Target: a density of 2.533 g/cm³, within 0.200 g/cm³. Candidates: 9 crystals of space group C2. Each is calculated in turn with PBE+D3(BJ) in the unnamed code. Known mean atomic masses of the candidates:

| candidate | mean atomic mass (u) |
|---|---|
| NbI2O | 91 |
| Li3Al2GaS6 | 28 |
| Sb4S3O3 | 63 |
| Bi4Te3O3 | 127 |
| As4S3O3 | 44 |
| Bi4S3O3 | 98 |
| P4S3O3 | 27 |
| KLiH2O2 | 13 |
| SeS2 | 48 |

For crystals of space group C2, earlier results link the mean atomic mass to the density. A higher mean atomic mass mostly means a higher density. Candidates are chosen accordingly.

SeS2 is calculated first. It gives 3.346 g/cm³. The value lies above the target. So the next candidate should have a lower mean atomic mass. Li3Al2GaS6 is chosen, at 28 u. Its result is 2.520 g/cm³. This crystal matches the target of 2.533 g/cm³. The search is complete after two runs.